This memo sets out a search among 14 films with (110) faces for an electron affinity of 2.473 eV within 0.090 eV, calculating one candidate at a time with PBE in SIESTA 5.4.2.

The table below lists the band gap of every candidate, as obtained in earlier calculations.

<table>
<tr><th>candidate</th><th>crystal structure</th><th>film</th><th>band gap (eV)</th></tr>
<tr><td>LiSi2N3(110)</td><td>Cmc2_1</td><td>13.8 Å</td><td>3.657</td></tr>
<tr><td>Mg3Zn2O5(110)</td><td>I4/mmm</td><td>6.4 Å</td><td>2.298</td></tr>
<tr><td>Cd7Se2S5(110)</td><td>–</td><td>15 Å, Se at the surface</td><td>1.431</td></tr>
<tr><td>HfSnS4(110)</td><td>–</td><td>8 Å, S at the surface</td><td>0.738</td></tr>
<tr><td>ZnBeO2(110)</td><td>I-42d</td><td>6.1 Å</td><td>2.779</td></tr>
<tr><td>YScN2(110)</td><td>P4/mmm</td><td>4.7 Å</td><td>0.378</td></tr>
<tr><td>LiAgSi4N6(110)</td><td>–</td><td>9 Å, Ag at the surface</td><td>2.052</td></tr>
<tr><td>GaAs(110)</td><td>zinc blende</td><td>10.2 Å</td><td>0.937</td></tr>
<tr><td>SiGe(110)</td><td>zinc blende</td><td>11.9 Å, H-capped</td><td>1.102</td></tr>
<tr><td>AgGaS2(110)</td><td>I-42d</td><td>6.1 Å</td><td>1.989</td></tr>
<tr><td>Ga2BiSb(110)</td><td>I-42d</td><td>8.9 Å</td><td>0.369</td></tr>
<tr><td>CdS(110)</td><td>zinc blende</td><td>14.6 Å</td><td>1.575</td></tr>
<tr><td>Sc2Si2O7(110)</td><td>C2/m</td><td>15.4 Å</td><td>3.919</td></tr>
<tr><td>VNiSi(110)</td><td>half-Heusler</td><td>7.8 Å</td><td>0.000</td></tr>
</table>

Among films with (110) faces, a larger band gap has generally gone with a smaller electron affinity in earlier results, and the search is steered accordingly.

1. We began with SiGe(110), which gives 3.352 eV.
2. The value exceeds the target. We therefore moved to LiAgSi4N6(110), whose band gap is larger at 2.052 eV, and obtained 2.476 eV.

This is the crystal sought, and the search ends after two runs.